The target is an in-plane stress of 2.4 GPa for GaCuSe2 (P6_3/mmc), within 0.3 GPa. The corresponding biaxial strain in the (0001) plane is located by a sequence of MACE-MPA-0 calculations in MACE. Within the present scheme, calculations are possible exclusively at -3, -1.5, +1.5 and +3 %.

The initial run is made at +1.5 % and yields 1.2 GPa.

The current value is too low. It is known that more stretching needs more tensile stress. The search therefore moves to +3 %, which yields 2.3 GPa. The target, 2.4 GPa, is thus reached within the tolerance after two runs.